Goal: find the biaxial strain in the (001) plane at which Ir (fcc) has a density of states near the Fermi level of 0.874 states/eV per atom, within 0.005 states/eV per atom. We use PBEsol calculations in the unnamed plane-wave code. Values are available at -1.5, 0, +1.5 and +3 %. Other settings have no entries.

At 0 %, the first run gives 0.895 states/eV per atom.
This is too high. One run does not show which way to go, so a second run is made at −1.5 %. It gives 0.873 states/eV per atom.
That is within the tolerance. In total the search took two runs.